The task is to find which of 8 crystals that contain bromine has a minimum direct gap of 6.0 eV, within 0.2 eV. The minimum direct gap is calculated for one candidate at a time, with PBEsol0 in PySCF. All structures had first been relaxed with PBEsol. The table below gives the known mean atomic mass of each candidate.

| candidate | structure | mean atomic mass (u) |
|---|---|---|
| TlGeI2Br | Cm | 122.14 |
| LiBr | wurtzite | 43.42 |
| CsGeI2Br | Cm | 107.85 |
| LiBr | rock salt | 43.42 |
| RbGeI2Br | Cm | 98.36 |
| Cs2IBr | Heusler | 118.16 |
| LiBr | CsCl type | 43.42 |
| LaBrCl2 | Pm | 72.43 |

The candidates are crystals that contain bromine. For such crystals that contain bromine, earlier results link a higher mean atomic mass with a smaller minimum direct gap in most cases. The choice relies on this link.

1. A first calculation for RbGeI2Br gives 1.9 eV.
2. That is too low. The next candidate has a lower mean atomic mass. It is LiBr (wurtzite), with a mean atomic mass of 43.42 u. It gives 6.6 eV.
3. That is too high. The next candidate has a higher mean atomic mass. It is LaBrCl2, with a mean atomic mass of 72.43 u. It gives 5.9 eV.

That is the crystal looked for. No further candidates are needed.